# A search by density of states near the Fermi level among crystals that contain titanium

The task: among 11 crystals that contain titanium, find a crystal with a density of states near the Fermi level of 0.62 states/eV per atom, within 0.02 states/eV per atom. GPAW with PBE calculates one candidate after another. Earlier calculations provide the following values of the volume per atom for the candidates.

| candidate | volume per atom (Å³) |
|---|---|
| HfTiSi2 (Cmmm) | 16.26 |
| TiVSiGe (Pmm2) | 14.84 |
| Ti2Ag (P6_3/mmc) | 17.60 |
| TiNbW3N5 (P3m1) | 10.33 |
| TiRu4Mo3 (Cmmm) | 14.73 |
| TiNb2N3 (P-3m1) | 10.35 |
| TiSi2 (fluorite) | 17.57 |
| Ti4TeS3 (P-6m2) | 16.38 |
| TiNb2N3 (I4/mmm) | 10.38 |
| HfTiB2 (P2_1/m) | 11.94 |
| TiCo6W (P-6m2) | 11.52 |

The choice follows a trend from earlier results for crystals that contain titanium: those with a larger volume per atom mostly have a higher density of states near the Fermi level.

A first calculation for HfTiB2 yields 0.51 states/eV per atom. A larger volume per atom should raise the value, so we try TiRu4Mo3 (14.73 Å³) and find 0.63 states/eV per atom. This value meets the target of 0.62 states/eV per atom, so the search has found its crystal.